Take WMoSe4 (single layer). We change its biaxial strain in its plane until the minimum direct gap is 2.00 eV, within 0.01 eV. The calculations are HSE06, done in VASP. The structures were relaxed beforehand. That was done with PBEsol. There are runs at -0.5, 0, +0.5 and +1 %. Those are the only settings we can use.

At 0 %, the first run gives 2.09 eV. The result is too high. We need a second point to see the trend. At +0.5 % we get 2.05 eV. From a straight line through the last two runs, the target sits at roughly +1.12 %. Running at +1 %, the closest option, gives 1.99 eV. That is close enough to the target. The search took three runs.